Share of Cd replaced by Mg required for a given effective electron mass of CdTe (zinc blende)

This section determines the share of Cd replaced by Mg required for CdTe (zinc blende) to reach an effective electron mass of 0.147 mₑ within 0.006 mₑ. All runs were performed in VASP at the PBEsol level. Of all conceivable settings, runs are possible only at 0, 25, 50, 75 and 100 %.

The first run, at 25 %, gave 0.089 mₑ. A value below the target was obtained, and one run alone gives no direction, so 50 % was tried next, with the result 0.120 mₑ. Joining the last two results by a straight line puts the target at roughly 72 %. At 75 %, the nearest available setting, the result was 0.149 mₑ. This lies within the tolerance, and the search was completed.